# Which of the crystals of space group R3m has the wanted maximum atomic spin moment

I looked for a maximum atomic spin moment of 3.0 μB, within 0.1 μB, among 11 crystals of space group R3m. Each candidate was calculated in turn, using r2SCAN+rVV10 in VASP 6.6.1. Before these runs, the structures were relaxed with a different method, PBEsol.

Here is the density of states near the Fermi level of each candidate from earlier calculations.

| candidate | DOS within 0.2 eV of the Fermi level (states/eV per atom) |
|---|---|
| AlFe4Pd2Bi | 0.4 |
| CoNi2Cu | 0.9 |
| FeCoNi2 | 0.9 |
| Co3PtRh | 0.9 |
| CoNi2Ru | 1.1 |
| ZnFeTe2 | 0.4 |
| Co3Sn2TeSe | 0.5 |
| ZnCoTe2 | 0.5 |
| Ni2CuRu | 1.1 |
| BiFeO3 | 0.3 |
| InFeO3 | 0.4 |

The choice follows a trend seen for crystals of space group R3m: where the density of states near the Fermi level is higher, the maximum atomic spin moment is mostly smaller.

The first candidate was Co3Sn2TeSe. Its maximum atomic spin moment came out at 1.3 μB.

The value was too low, so the next candidate needed a lower density of states near the Fermi level. AlFe4Pd2Bi has 0.4 states/eV per atom. Its result was 3.1 μB.

This one fits, so I stopped here.